**ZrTa8AlC6 (P-6m2): choice of biaxial strain in the (0001) plane for a target strain normal to the plane**

For ZrTa8AlC6 (P-6m2), the biaxial strain in the (0001) plane is varied until the strain normal to the plane comes within 0.20 % of −1.69 %. All runs use SevenNet-l3i5 in SevenNet 0.13.0. The choice of setting is limited to -1.6, -0.8, +0.8 and +1.6 %.

First run: 0.83 % at −0.8 %. A value that is too high calls for a change of setting. It is known that a crystal that is stretched in a plane usually gets thinner across it. This points to +0.8 %. With +0.8 %, the value is −0.80 %.

The next setting comes from a straight line through the last two runs, which gives about +1.67 %. The nearest available choice is +1.6 %. The run there gives −1.56 %. The result meets the target within the tolerance. No further runs are needed.